# The estimated Vickers hardness of crystals of space group P3m1 and the choice of one crystal to match a target

We searched among 10 crystals of space group P3m1 for one with an estimated Vickers hardness of 21.10 GPa, within 0.30 GPa, calculating the estimated Vickers hardness of one candidate at a time with PBEsol in the unnamed plane-wave code.

Before the search, we gathered the bulk modulus of each candidate from earlier calculations:

```
candidate,bulk modulus (GPa)
Al2GaB3N6,251.2
Al2InAs2P,70.3
Ga6Sb3As2P,60.1
Al2GaB3Sb6,67.5
Al3Ga3SbAs5,66.2
Si7Ge5,83.5
Ga3AsPN,90.7
Al6SbP5,79.0
GaB2P3,123.8
GaB2SbP2,108.3
```

Among crystals of space group P3m1, earlier results showed that the estimated Vickers hardness was mostly higher where the bulk modulus was higher. The search followed this trend.

1. We began with Ga6Sb3As2P and obtained 5.47 GPa.
2. The value lay below the target, so the search moved to a higher bulk modulus. For Al2GaB3N6, with 251.2 GPa, the calculation gave 21.09 GPa.

The value was close enough to 21.10 GPa, and the search stopped with this crystal.